Among 11 crystals that contain titanium, I searched for one whose density equals 7.42 g/cm³ to within 0.20 g/cm³, using MACE-MPA-0 calculations in MACE, one candidate at a time. The table below gives the known mean atomic mass for every candidate.

```
candidate,structure,mean atomic mass (u)
Ti2SiGe3,C222_1,57
TiGaSb,Fdd2,80
TiO,C2/m,32
Zr5TiN6,C2/m,49
TiNb3O8,Pmmm,38
TiAlO3,R3c,25
Ti2GeSnC2,P3m1,52
Ti2TaCrC4,Cmmm,47
Li4ZrTiSi2O10,P4mm,21
Ti2PdPt,Pmm2,99
RbScTiO4,I4mm,35
```

I picked the next candidate using a trend seen in earlier results for crystals that contain titanium, where those with a higher mean atomic mass mostly also have a higher density.

Starting with Ti2SiGe3, I obtain 6.09 g/cm³. Because this is too low, I picked TiGaSb next, with a higher mean atomic mass (80 u). The calculation yields 7.34 g/cm³. The search therefore ends here, with this crystal as the one sought.